**Locating the biaxial strain in the (001) plane at which TiNbGe4 (F222) attains a prescribed mean nearest-neighbour distance**

This section follows a search for the biaxial strain in the (001) plane that gives TiNbGe4 (F222) a mean nearest-neighbour distance of 2.697 Å, within 0.003 Å, the mean nearest-neighbour distance being calculated with CHGNet 0.3.0 in the chgnet package. At our disposal are runs at the settings -4.5, -3, -1.5 and 0 % and at no others, and it is within this set that the answer has to be found.

Starting at 0 %, one obtains 2.683 Å.

Since the first run used a boundary setting and fell short of the target, there was no choice about the direction in which to proceed. The following run, with -1.5 %, gave 2.698 Å. That is close enough to 2.697 Å, so no further run is needed.